Which of these 12 crystals that contain tin has a shear modulus of 77 GPa? We accept anything within 3 GPa and check candidates one by one with SevenNet-l3i5 calculations in SevenNet.

Earlier calculations give us the mean nearest-neighbour distance of every candidate, as listed here:

| candidate | structure | mean nearest-neighbour distance (Å) |
|---|---|---|
| In2CuSn2 | C2/c | 2.79 |
| SnTeO4 | Cmmm | 2.13 |
| Ag7AuSn | Imm2 | 2.90 |
| Co2NiSn2S2 | C2/m | 2.32 |
| Si7SnC8 | P3m1 | 1.91 |
| HfGeSn2O8 | P-1 | 1.99 |
| ZnCr4SnC2 | P-6m2 | 2.18 |
| MgSi2SnO7 | C2 | 1.72 |
| Ba2ZrSnO6 | P4/mmm | 2.28 |
| Si2Ge11Sn3 | Pm | 2.50 |
| Ga2Co3Sn2 | Cm | 2.49 |
| ZnSnAs2 | I-42d | 2.54 |

To choose the next candidate, we lean on earlier results for crystals that contain tin, which show that those with a larger mean nearest-neighbour distance mostly have a lower shear modulus.

First up is Si7SnC8, with a shear modulus of 116 GPa. Too high. Co2NiSn2S2, whose mean nearest-neighbour distance is 2.32 Å, is larger in mean nearest-neighbour distance and gives 29 GPa. From the last two results, a straight line says we need a mean nearest-neighbour distance of roughly 2.09 Å. Among the remaining crystals, SnTeO4 is nearest with 2.13 Å. Its result is 60 GPa. Linearly, the last two results point to a mean nearest-neighbour distance near 2.03 Å. The closest candidate still open is HfGeSn2O8 at 1.99 Å, which gives 93 GPa. Here is where the search stops. The rule that guided us, together with everything computed so far, puts the mean nearest-neighbour distance we need somewhere between 1.99 Å and 2.13 Å, and none of the remaining candidates lies in that range. The nearest result came from HfGeSn2O8, with 93 GPa, compared with the target of 77 GPa.